Target: a volume per atom of 17.2 Å³ for BaZrCl2O2 (P4mm), with a tolerance of 0.2 Å³. We vary the pressure and calculate each case with PBEsol in VASP 6.6.1. Only 0, 4, 8 and 16 GPa are possible settings for a run here.

At 0 GPa the result is 18.7 Å³.

So far the result is too high. The physics helps here: pressure lowers the volume per atom. Following that, we run 4 GPa and obtain 17.2 Å³.

That lands within the tolerance around the target 17.2 Å³, and we stop.